We look for the pressure that brings the maximum zone-centre phonon frequency without LO shift of Si4SnC5 (R3m) to 981 cm⁻¹, to within 2 cm⁻¹, with PET-MAD-S 1.6 calculations run in UPET. The available settings are 0, 3, 6, 9 and 12 GPa, and no others.

At 3 GPa, the first result is 943 cm⁻¹. That is too low, and one run does not show which way to go, so a second run follows at 0 GPa: 930 cm⁻¹. A linear estimate based on the last two runs gives about 11.8 GPa. The closest setting available is 12 GPa, with 980 cm⁻¹. The result is close enough to 981 cm⁻¹, and the search ends here.